Among 9 crystals that contain silicon, one with a minimum direct gap of 5.90 eV, within 0.10 eV, is sought. Calculations with revPBE in GPAW are run one candidate at a time. These calculations start from structures relaxed with a different method, PBEsol. The following table lists the candidates with their mean atomic mass, known beforehand.

```json
[
  {"candidate": "SiO2", "structure": "P2_13", "mean atomic mass (u)": 20.0},
  {"candidate": "SiSn3O8", "structure": "Immm", "mean atomic mass (u)": 42.7},
  {"candidate": "Zr3SiO8", "structure": "P2/m", "mean atomic mass (u)": 35.8},
  {"candidate": "SiO2", "structure": "Fddd", "mean atomic mass (u)": 20.0},
  {"candidate": "Si2GeO6", "structure": "C222", "mean atomic mass (u)": 25.0},
  {"candidate": "Al2SiGeO7", "structure": "Cm", "mean atomic mass (u)": 24.2},
  {"candidate": "Si3N4", "structure": "Fd-3m", "mean atomic mass (u)": 20.0},
  {"candidate": "SnSiO4", "structure": "P321", "mean atomic mass (u)": 35.1},
  {"candidate": "SiO2", "structure": "P6_222", "mean atomic mass (u)": 20.0}
]
```

Earlier results for crystals that contain silicon show a trend. Those with a higher mean atomic mass mostly have a smaller minimum direct gap. We use this to guide the choice.

First, Si2GeO6 is calculated. The result is 4.86 eV. Since the value is too low, we move to a lower mean atomic mass. The candidate is SiO2 (P2_13) (20.0 u), which gives 5.93 eV. This crystal meets the target. The search took two runs.